The question addressed here is at which biaxial strain in the (0001) plane the density of NbCrW3N5 (P3m1) comes to 12.69 g/cm³, allowing a deviation of 0.01 g/cm³. Calculations with PBE, run in VASP, are used to answer it. Runs can be carried out at -1.5, -1, -0.5 and 0 % and at no other settings.

Starting at 0 %, the value obtained is 12.59 g/cm³. The result up to here was too low. Given that stretching a crystal usually lowers its density, the appropriate next setting was -0.5 %, and it gave 12.69 g/cm³. The result falls within the tolerance around the target 12.69 g/cm³, which ended the search after two runs.